## Setting biaxial strain in the (0001) plane to reach a chosen mean nearest-neighbour distance in Ga4TeSeS2 (P3m1)

At which biaxial strain in the (0001) plane does the mean nearest-neighbour distance of Ga4TeSeS2 (P3m1) reach 2.433 Å, within 0.001 Å? This is determined here through PBE+D3(BJ) calculations in VASP. Results can be obtained at -3, -2, -1 and 0 %. Intermediate or additional settings are not available.

Starting at 0 %, the value obtained is 2.442 Å. At this stage the result is too high. It is known that stretching a crystal usually moves its atoms apart. The search therefore moves to -2 %, where the value is 2.425 Å.

A straight line through the last two runs reaches the target at about -1.1 %. The nearest available setting, -1 %, gives 2.433 Å. The value is sufficiently close to the target of 2.433 Å, and the search is complete after three runs.